**Adjustment of biaxial strain in its plane to reach a set film height for Ga3TeSeS (single layer)**

The question was at which biaxial strain in its plane the film height of Ga3TeSeS (single layer) would be 5.138 Å, with a tolerance of 0.006 Å. It was answered by runs with r2SCAN in GPAW. Only the settings 0, +0.75, +1.5 and +3 % were open to calculation.

Starting at 0 %, the calculation returned 5.198 Å.

The value from the first run was too high, and that run had already used a setting at the limit of the range. This left settings on one side only. The run with +1.5 % gave 5.140 Å.

The target of 5.138 Å was thereby met within the tolerance, and the search ended after two runs.